The question here is what pressure brings the elastic constant C12 of SnO2 (rutile) to 203.87 GPa, to within 2.00 GPa. Calculations with PBEsol in VASP 6.6.1 answer it. The runs are limited to the following settings: 0, 1.5, 3 and 6 GPa.

Run 1 at 0 GPa comes out at 161.24 GPa.

The value from the first run is too low, and that run used the end setting of the range. So the only settings worth trying are on the opposite side. With 1.5 GPa the result is 171.16 GPa.

A straight line through the last two runs reaches the target at about 6.4 GPa. The nearest available setting is 6 GPa, which gives 202.91 GPa.

That meets the target of 203.87 GPa within the tolerance. The search is finished.